Searching crystals that contain cobalt for a given density

Among 9 crystals that contain cobalt, one is sought whose density is 9.317 g/cm³, within 0.100 g/cm³. Each candidate is calculated in turn, using PET-OMat-S in UPET 0.3.1. The following table gives the mean atomic mass of every candidate. This property is known in advance.

```json
[
  {"candidate": "ZrCoP (half-Heusler)", "mean atomic mass (u)": 60.4},
  {"candidate": "Co8SiN (P-42m)", "mean atomic mass (u)": 51.4},
  {"candidate": "Ti4FeCo3 (Im-3m)", "mean atomic mass (u)": 53.0},
  {"candidate": "MnAlCo2 (Pm-3m)", "mean atomic mass (u)": 49.9},
  {"candidate": "CoP2 (Pa-3)", "mean atomic mass (u)": 40.3},
  {"candidate": "Fe2CoCu (P2/m)", "mean atomic mass (u)": 58.5},
  {"candidate": "CoRh (P4/nmm)", "mean atomic mass (u)": 80.9},
  {"candidate": "CoPt2Mo3Si3 (P3m1)", "mean atomic mass (u)": 91.2},
  {"candidate": "Co2CuAg (P2/m)", "mean atomic mass (u)": 72.3}
]
```

For crystals that contain cobalt, a higher mean atomic mass mostly goes with a higher density. The search uses this as a guide.

1. The search begins with CoRh, which gives 10.670 g/cm³.
2. Since this is too high, Co2CuAg is chosen next. Its mean atomic mass, 72.3 u, is lower. It gives 9.293 g/cm³.

That matches the target. No further crystal needs to be checked.